We determine, with PBEsol calculations in VASP, the thickness of a film with (100) faces that brings the density of states near the Fermi level of Ge3C (P-4m2) to 0.13 states/eV per atom within 0.01 states/eV per atom. The available settings are limited to 5.4, 9.1, 12.7 and 16.3 Å.

The first run, at 5.4 Å, gives 0.30 states/eV per atom.

Settings on only one side remain after the first run, at an extreme setting, returned a value that is too high. Running 12.7 Å next gives 0.16 states/eV per atom.

The change was in the right direction, though too small, so 16.3 Å is tried next, with 0.13 states/eV per atom.

The target value 0.13 states/eV per atom is reached within the tolerance, which ends the search.